### Search over pressure for a target change in volume per atom in ZrTiS4 (P-3m1)

We search for the pressure at which the change in volume per atom of ZrTiS4 (P-3m1) reaches -1.312 % within 0.200 %, computing each run with optB88-vdW in SIESTA. The setup permits runs at 0.5, 1, 1.5 and 2 GPa. No intermediate or further settings enter the calculation.

The first run, at 1 GPa, gives -2.454 %.

This is too low, and one run does not show which way to go, so we make a second run at 1.5 GPa. It gives -3.556 %.

A linear estimate from the last two runs places the target near 0.48 GPa. We run at 0.5 GPa, the closest setting available, and obtain -1.268 %.

This is close enough to the target of -1.312 %, and the protocol ends after three runs.